Here the biaxial strain in the (001) plane is varied until the volume per atom of AuPdSn8 (C222) lies within 0.05 Å³ of 24.57 Å³. Every run uses PET-OMAD-S and the program UPET. It should be borne in mind that the computations are limited to -2, -1, 0, +1 and +2 %.

Starting at 0 %, the result is 24.13 Å³. It is known that stretching a crystal usually gives it more volume. With the present result too low, that points us towards +1 %, and the calculation there gives 24.37 Å³. The straight line through the last pair of points crosses the target at about +1.8 %, so the next run is at +2 %, the nearest setting. It yields 24.60 Å³. This lies within the tolerance, so we are finished after three runs.